For Mg3B2S6 (Pnnm), the task is to find the share of B replaced by Al at which the mean nearest-neighbour distance equals 2.31 Å to within 0.01 Å. The runs below are PET-MAD-S 1.6 calculations done in UPET. Calculations are available at 0, 25, 50, 75 and 100 % and at no other settings.

The search begins with a run at 75 %, which gives 2.23 Å.

That is too low. To find out which way to move, a second run at 100 % is needed. It gives 2.31 Å. That is close enough to 2.31 Å, and no further runs are needed.